Task: among 12 films with (100) faces, find one with a band gap of 2.77 eV, within 0.05 eV. I compute one candidate at a time, using HSE06 in the unnamed plane-wave code.

From previous calculations, the candidates have the following mean nearest-neighbour distances:

```
candidate,crystal structure,film,mean nearest-neighbour distance (Å)
GaAg2BS4(100),I-4,13.7 Å,2.12
Mg2SbN3(100),Cmc2_1,10.3 Å,1.98
MgAg2GeTe4(100),I-42m,12.7 Å,2.64
TeO2(100),P4_12_12,7.3 Å,1.86
Ag2GeTeS2(100),Imm2,6.2 Å,2.35
Mg2Zn2HgSe5(100),I-4m2,4.1 Å,2.44
Cd2SiSnP4(100),I-4,5.8 Å,2.36
Ca2SnO4(100),Pbam,5.7 Å,2.10
ZnCd4Te4Se(100),I-4m2,9.0 Å,2.69
SrS3(100),Aea2,13.5 Å,2.30
CdHgS2(100),Pna2_1,14.3 Å,2.50
Mg2ZnCdSe4(100),I-42m,5.9 Å,2.39
```

For films with (100) faces, I know from earlier results that the band gap is mostly smaller when the mean nearest-neighbour distance is larger. I pick candidates accordingly. Starting with TeO2(100): 4.25 eV. That is above the target. Next is SrS3(100), with a larger mean nearest-neighbour distance of 2.30 Å. Result: 2.19 eV. Linear estimate: the target lies near a mean nearest-neighbour distance of 2.18 Å. The closest remaining candidate is GaAg2BS4(100) (2.12 Å), which gives 2.19 eV. Below target. The next choice is Mg2SbN3(100), with a smaller mean nearest-neighbour distance of 1.98 Å, giving 2.74 eV. This crystal meets the target. Done after four runs.